At which biaxial strain in the (11-20) plane does the density of Al3GaO6 (R3) reach 4.66 g/cm³, within 0.01 g/cm³? Calculations with PBEsol in VASP 6.6.1 should answer this. Calculations can be done at -1.5, -0.75, 0, +0.75 and +1.5 % and at no other setting.

At +0.75 %, the result is 4.58 g/cm³. We are too low at the moment. Since stretching a crystal usually lowers its density, 0 % is the sensible next step. It comes out at 4.63 g/cm³. A linear estimate from the last two points puts the target near −0.45 %. We run the closest available setting, −0.75 %, and get 4.68 g/cm³. This search comes up empty. The results for −0.75 % and 0 %, which are next to each other, bracket 4.66 g/cm³, but neither is within the tolerance. −0.75 % gets closest, at 4.68 g/cm³. A straight line between them crosses the target at roughly −0.45 %.